**Thickness of a film with (110) faces at which Li2O (antifluorite) attains the wanted electron affinity**

At which thickness of a film with (110) faces does the electron affinity of Li2O (antifluorite) come to 1.291 eV, within 0.002 eV? This is answered by HSE06@PBE calculations carried out in GPAW. Relaxation of the crystal structures had been carried out with PBE in advance. Only 4.9, 8.2, 11.5 and 14.7 Å are supported as settings for new runs.

The first run, at 8.2 Å, gives 1.344 eV. This is too high, and the direction is not yet known, so a second run is made at 11.5 Å. It gives 1.296 eV. The direction was right, but the change was too small. At 14.7 Å, further on, 1.292 eV is obtained. With this, 1.291 eV is matched within the tolerance after three runs, and the search is closed.